**A search through films that contain zinc for a wanted value of ionisation energy**

Among 13 films that contain zinc, one with an ionisation energy of 6.303 eV, within 0.080 eV, is to be found. Candidates are calculated one by one with PBE+D3(BJ) in GPAW. These calculations start from structures that had already been relaxed with PBE. We start from known values. The band gap of each candidate has been calculated before, and the table shows the results.

```
candidate       crystal structure                     film  band gap (eV)
ZnSiN2(11-20)                 R3m                    9.3 Å            1.2
ZnTe(110)             zinc blende                    8.7 Å            1.7
MgZn2SeS2(100)              I-4m2                    6.0 Å            2.2
MgZnSe2(11-20)               P3m1                    4.1 Å            3.1
Zn2SeS(11-20)                P3m1                    7.9 Å            2.3
LiZnP(110)           half-Heusler                   14.2 Å            1.1
ZnS(10-10)                      –   13 Å, S at the surface            2.2
ZnCdO2(11-20)                P3m1                    6.9 Å            0.9
ZnBeTeS(11-20)                R3m                    7.8 Å            2.3
ZnCdTe2(11-20)               P3m1                    4.5 Å            2.4
Zn4TeS3(10-10)                  –  13 Å, Te at the surface            0.8
ZnBe3O4(010)                 Amm2                   17.0 Å            2.5
LiZnSb(10-10)              P6_3mc                   15.5 Å            0.3
```

We can be guided by a trend seen before in films that contain zinc: those with a larger band gap mostly have a higher ionisation energy.

We start with ZnCdTe2(11-20). The calculation gives 5.623 eV. This is too low, so we turn to a crystal with a larger band gap: MgZnSe2(11-20), with 3.1 eV. It gives 6.257 eV. This is the crystal we were looking for, so the search ends after two runs.